Finding a crystal with a set net spin moment per atom among crystals that contain iron

Aim: among 9 crystals that contain iron, find one with a net spin moment per atom of 0.84 μB (tolerance 0.07 μB). Each candidate is calculated in turn with PBEsol, using CP2K. Before these runs the structures were relaxed with a different method, r2SCAN. From previous calculations, the density of states near the Fermi level of each candidate is as follows.

```
candidate	structure	DOS within 0.2 eV of the Fermi level (states/eV per atom)
La2AlFeO6	P4/mmm	0.255
Fe3Co2Pt	P-3m1	1.103
Fe7Ru	Fm-3m	1.416
NaFeO2	R-3m	0.264
MnFe2CoPt2	P4/mmm	0.522
MnFeNi3Pd3	Pmmm	0.649
Fe3As	Pm-3n	0.607
Ba2NbFeO6	P4/mmm	0.227
FeCo	CsCl type	0.676
```

Earlier results for crystals that contain iron show that those with a higher density of states near the Fermi level mostly have a larger net spin moment per atom. Used this to choose the next candidate.

Run 1: Fe3Co2Pt, with a net spin moment per atom of 2.17 μB. That is above the target. Moved to a lower density of states near the Fermi level with MnFe2CoPt2, at 0.522 states/eV per atom. Result: 2.08 μB. The value is too high, so the next pick has a lower density of states near the Fermi level. La2AlFeO6, with 0.255 states/eV per atom, gives 0.43 μB. The last two results, joined by a straight line, meet the target at a density of states near the Fermi level of about 0.321 states/eV per atom. Of the remaining crystals, NaFeO2 (0.264 states/eV per atom) is closest. It gives 1.23 μB. Stopping the search here. Judging by the results and the rule behind the search, the wanted density of states near the Fermi level should lie between 0.255 states/eV per atom and 0.264 states/eV per atom, and there is no untried candidate in that range. Closest so far is NaFeO2 at 1.23 μB, against a target of 0.84 μB.